Finding the biaxial strain in the (0001) plane that gives C (P6_3/mmc) a chosen in-plane stress

Which biaxial strain in the (0001) plane gives C (P6_3/mmc) an in-plane stress of 6.6 GPa, within 1.0 GPa? To find out, we calculate the in-plane stress with LDA in CP2K at several settings. We can carry out runs at -1, -0.5, +0.5 and +1 % and at no other settings.

At -1 %, the starting point, the result is -13.7 GPa.

So far the value is too low. Physics gives a clear hint here: more stretching needs more tensile stress. Following that hint, we move to -0.5 % and obtain -6.7 GPa.

The last two points, joined by a straight line, reach the target at about +0.45 %. At +0.5 %, the nearest setting, the result is 6.4 GPa.

This is within the tolerance, and the search ends here after three runs.

Here are all the runs from this section, arranged in the order in which they were performed.

```json
[
  {"strain (%)": -1, "in-plane stress (GPa)": -13.7},
  {"strain (%)": -0.5, "in-plane stress (GPa)": -6.7},
  {"strain (%)": 0.5, "in-plane stress (GPa)": 6.4}
]
```